## Search over biaxial strain in the (10-10) plane for a prescribed volume per atom of LaYO3 (P3m1)

The biaxial strain in the (10-10) plane is varied until the volume per atom of LaYO3 (P3m1) equals 15.29 Å³ to within 0.01 Å³. Each run is a calculation with PBE in VASP 6.6.1. The set of admissible settings is restricted to 0, +0.75, +1.5 and +2.25 %.

A first calculation is carried out at 0 %. It gives 15.22 Å³. With the value too low, the relation that stretching a crystal usually gives it more volume determines the side on which to continue. The run at +0.75 % returns 15.30 Å³. As this lies within the tolerance, the search terminates here.